# Sb2Te3 (single layer): adjusting biaxial strain in its plane to reach a required film height

Problem: determine the biaxial strain in its plane that gives Sb2Te3 (single layer) a film height of 7.328 Å ± 0.005 Å. Method: PBE, as run in GPAW. Only the settings -0.5, 0, +0.5 and +1 % can be computed.

At 0 %, the starting point, the result is 7.403 Å.
The result exceeds the target, but from one run alone the direction of change is unknown. A second run at +1 % gives 7.330 Å.
The result lies within the tolerance of the target value, and the search stops after two runs.